## Determination of the biaxial strain in the (001) plane at which Si (diamond) attains a specified minimum direct gap

This entry documents a search for the biaxial strain in the (001) plane at which Si (diamond) attains a minimum direct gap of 2.38 eV (tolerance 0.01 eV), using PBEsol in ABINIT. Results exist for the settings -2.25, -1.5, -0.75 and 0 % only. Intermediate settings were not computed.

At 0 %, the initial calculation yields 2.51 eV. The search began at the end of the range of settings. That result exceeded the target, which leaves settings in only one direction. Accordingly, -0.75 % followed, with a result of 2.47 eV. From the last two points, a linear estimate puts the target at roughly -2.44 %. The nearest setting is -2.25 %, where the result is 2.38 eV. With this result the target of 2.38 eV is met within the tolerance, and the search ends.